Screening crystals that contain oxygen for a target effective electron mass

This search looks for a crystal with an effective electron mass of 0.20 mₑ, within 0.02 mₑ, among 9 crystals that contain oxygen. Each candidate in turn gets an HSE06 calculation in the unnamed code. A relaxation with r2SCAN precedes these calculations and supplies the crystal structures.

Earlier calculations give the band gap of each candidate, as listed below.

```
candidate    structure  band gap (eV)
BaBiAsO6          P312            3.2
La2MgSiO6          R-3            5.4
Sr2Ca2BiSbO       I4mm            1.4
Ba3Ga2O6        I4/mmm            2.4
CaBiAsO6          P312            3.3
Ba2Sr2P2O       I4/mmm            1.3
VSnO4          P-42_1m            2.8
GaIn2Cu3O6        C2/m            1.8
GaAgO2            P3m1            2.0
```

Earlier results for crystals that contain oxygen show that those with a larger band gap mostly have a larger effective electron mass. This guides the choice of the next candidate.

A calculation on GaAgO2 opens the search and returns 0.27 mₑ.

To bring the result down toward the target, we choose a smaller band gap: GaIn2Cu3O6 with 1.8 eV, giving 0.45 mₑ.

The result for GaIn2Cu3O6 moves away from the target, against the rule of thumb, so the band gap does not decide the outcome alone. The search continues. Since the value is too high, the next choice is Sr2Ca2BiSbO, with a smaller band gap of 1.4 eV. The calculation returns 0.21 mₑ.

With this result, the crystal matches the target, and the search finishes.